Selecting a crystal with a target formation energy from crystals of four elements

From 8 crystals of four elements, a crystal with a formation energy of -0.313 eV/atom, within 0.020 eV/atom, was sought. Each candidate was calculated individually with PBE+D3 in GPAW. The table below gives the volume per atom for each candidate, as obtained in previous calculations.

| candidate | structure | volume per atom (Å³) |
|---|---|---|
| MgZnAsI | P3m1 | 29.630 |
| AlGaIn2S6 | R3 | 20.015 |
| Zn2HgTe2Se | P3m1 | 28.449 |
| Ga4SbAs2P | Pm | 24.145 |
| Al4SbAs2P | Pm | 23.915 |
| In4SbAs2P | Pm | 29.440 |
| CsKMg2F6 | Fm-3m | 14.262 |
| GaBPN | R3m | 12.056 |

Among crystals of four elements, earlier results showed that the formation energy was mostly higher where the volume per atom was larger, and candidates were chosen accordingly.

A first calculation for Al4SbAs2P yielded a formation energy of -0.411 eV/atom. The value was below the target. A crystal with a larger volume per atom, Ga4SbAs2P at 24.145 Å³, was calculated next and yielded -0.299 eV/atom. This crystal met the requirement, and the search ended after two runs.